Question: at which biaxial strain in the (001) plane does the lattice thermal conductivity at 300 K of CdS (zinc blende) reach 17.93 W/(m K), within 0.02 W/(m K)? Calculations with PET-OMAD-S in UPET answer it. Runs are possible only at -1.2, 0, +1.2 and +2.4 %.

The first try uses 0 % and yields 17.19 W/(m K). The value is too low. To learn which way it moves, we run at +1.2 % as well and obtain 17.86 W/(m K). The result moves closer but still misses the target. A run further on, at +2.4 %, gives 17.92 W/(m K). This meets the target: at +2.4 %, the value is 17.92 W/(m K), after three runs.